### Search among crystals that contain indium for a target band gap

Our aim was to identify, among 9 crystals that contain indium, a crystal with a band gap of 2.35 eV to within 0.09 eV. Each candidate's band gap was calculated in turn with PBE in SIESTA. The table below lists the volume per atom of the candidates, taken from calculations carried out earlier.

| candidate | structure | volume per atom (Å³) |
|---|---|---|
| BaSr3In4O10 | P1 | 16.634 |
| ZnIn2Se4 | I-42m | 28.682 |
| InPb | I-4m2 | 31.274 |
| In3Ni2Au | Cccm | 19.741 |
| YInO3 | R32 | 14.264 |
| GaInS3 | Cm | 22.351 |
| InCuSn | I4mm | 21.771 |
| VInO4 | I4_1/amd | 12.847 |
| In8Sb3N5 | Pm | 24.311 |

The selection was guided by the trend seen earlier for crystals that contain indium, in which a larger volume per atom mostly comes with a smaller band gap.

The search opened with GaInS3, which gave 0.73 eV.

That was lower than wanted, so the search continued with VInO4, which has a smaller volume per atom at 12.847 Å³. Its result was 2.29 eV.

This brought the search to an end after two runs: VInO4 gives 2.29 eV, as close to 2.35 eV as required.